# Locating the strain along [001] under uniaxial stress at which Sr2CuO4 (I4/mmm) attains a prescribed volume per atom

We ask what strain along [001] under uniaxial stress brings the volume per atom of Sr2CuO4 (I4/mmm) to 12.493 Å³, allowing a deviation of 0.020 Å³. The answer is sought through calculations with LDA in VASP. Only the settings -3, -1.5, 0, +1.5 and +3 % are open to calculation, which means that the value in question has to be located within this fixed set.

We begin at 0 %, where the calculation gives 12.398 Å³. It is known that stretching a crystal usually gives it more volume. With the current value too low, this fixes the side on which the search must continue, and the run with +3 % returned 12.595 Å³. The last two runs, joined by a straight line, suggest that the target is reached at about +1.4 %. We therefore take +1.5 %, the nearest setting, and obtain 12.496 Å³. With this value inside the tolerance, the search comes to an end.